Which of 10 films that contain lanthanum has a band gap of 0.85 eV, within 0.10 eV? The band gap is calculated with r2SCAN in the unnamed code, one candidate at a time. For each candidate, the mean nearest-neighbour distance is known from earlier calculations. The table shows these values.

```
candidate       crystal structure                     film  mean nearest-neighbour distance (Å)
LiLaTiO4(100)              P4/nmm                    7.5 Å                                 2.00
LaZnPO(100)                P4/nmm                    6.0 Å                                 2.32
LaCu2Si2(100)              I4/mmm                    6.2 Å                                 2.52
LaAs(110)               rock salt                   19.7 Å                                 3.03
LaLu(11-20)                     –  11 Å, La at the surface                                 3.41
La2SbTe3(100)              P4/nmm                    8.8 Å                                 3.12
LaAs2(010)                 P2_1/c                   10.2 Å                                 2.65
LaAgSO(100)                P4/nmm                   16.4 Å                                 2.47
LaInCu2O4(010)               C2/m                    5.5 Å                                 1.90
LaSbO4(010)                  Pbcn                   12.9 Å                                 2.03
```

The choice is guided by earlier results. For films that contain lanthanum, a larger mean nearest-neighbour distance mostly means a smaller band gap. The first candidate is LaSbO4(010). Its band gap comes out at 3.47 eV. The result is above the target, so we pick a crystal with a larger mean nearest-neighbour distance. This is LaAs(110), with 3.03 Å. It yields 0.00 eV. The last two results, joined by a straight line, suggest a mean nearest-neighbour distance of about 2.79 Å. Next is LaAs2(010), whose mean nearest-neighbour distance of 2.65 Å comes nearest. It gives 0.00 eV. This is too low. The next candidate should have a smaller mean nearest-neighbour distance. LaZnPO(100), at 2.32 Å, gives 0.91 eV. The result matches the target within the tolerance. The search ends with this crystal after four runs.